Using VASP and G0W0@PBEsol, the minimum direct gap of 9 crystals of two elements is calculated candidate by candidate until one reaches 1.93 eV within 0.07 eV. All geometries come from an earlier relaxation with r2SCAN+rVV10. We start from the mean atomic mass, which is known for all candidates:

| candidate | structure | mean atomic mass (u) |
|---|---|---|
| Te2C | Pbcn | 89.1 |
| MoTe2 | P6_3/mmc | 117.0 |
| WSe2 | P6_3/mmc | 113.9 |
| AlN | P-6m2 | 20.5 |
| Te2C | Pa-3 | 89.1 |
| GaN | P-6m2 | 41.9 |
| BN | P-6m2 | 12.4 |
| WTe2 | P6_3/mmc | 146.3 |
| WS2 | P6_3/mmc | 82.7 |

Here we rely on earlier results for crystals of two elements, in which a higher mean atomic mass mostly goes together with a smaller minimum direct gap.

1. The first candidate is GaN, whose minimum direct gap comes out as 2.91 eV.
2. To bring the result down, the search picks a crystal with a higher mean atomic mass: WS2 (82.7 u). It gives 2.28 eV.
3. By a straight line through the two latest results, the target lies near a mean atomic mass of 105.4 u. Trying WSe2 (113.9 u) gives 1.93 eV.

Here we have found the crystal in question, and no further run is needed.